# GeO2 (rutile): steering its maximum zone-centre phonon frequency without LO shift with the pressure

The task is to find the pressure at which GeO2 (rutile) has a maximum zone-centre phonon frequency without LO shift of 914 cm⁻¹, within 3 cm⁻¹. Calculations with PBEsol+D3(BJ), run in GPAW, provide the answer. The available runs cover 0, 3, 6, 9 and 12 GPa and nothing in between.

Starting from 0 GPa, the calculation gives 850 cm⁻¹. The search began at one boundary of the settings, where the value proved too low. Moving to the only side left, it tries 6 GPa and finds 883 cm⁻¹. Drawing a straight line through the last two points puts the target near 11.6 GPa. The closest setting we can use is 12 GPa, and it yields 913 cm⁻¹. The value meets the target of 914 cm⁻¹ within the tolerance. The search is complete after three runs.